The task is to find, among 13 crystals of three elements, one with a Fermi velocity of 7.26 ×10⁵ m/s to within 0.30 ×10⁵ m/s. I run rev-vdW-DF2 in VASP 6.6.1 for one candidate after another. The geometries come from a prior relaxation carried out with PBEsol. Below, each candidate is listed with its mean atomic mass, which I already have.

| candidate | structure | mean atomic mass (u) |
|---|---|---|
| InPdSn2 | P-3m1 | 114.7 |
| Ni2GeP | P-6m2 | 55.2 |
| InAuSn2 | P-3m1 | 137.3 |
| TiTaC2 | R-3m | 63.2 |
| Fe2CoNi | P4/mmm | 57.3 |
| TiCuO2 | R-3m | 35.9 |
| InCuSn2 | P-3m1 | 103.9 |
| VNiSi | half-Heusler | 45.9 |
| NiMoSi | half-Heusler | 60.9 |
| SrZrSb2 | R-3m | 105.6 |
| Fe2GeP | P-6m2 | 53.8 |
| HfTaC2 | R-3m | 95.9 |
| TaPC2 | R3m | 59.0 |

The choice follows what earlier results show for crystals of three elements, namely that the Fermi velocity tends to rise with the mean atomic mass.

First I calculate TiTaC2 and get 6.75 ×10⁵ m/s. That is too low, so I take a crystal with a higher mean atomic mass next: HfTaC2, whose mean atomic mass is 95.9 u. It gives 7.41 ×10⁵ m/s. With this crystal the search is complete after two runs.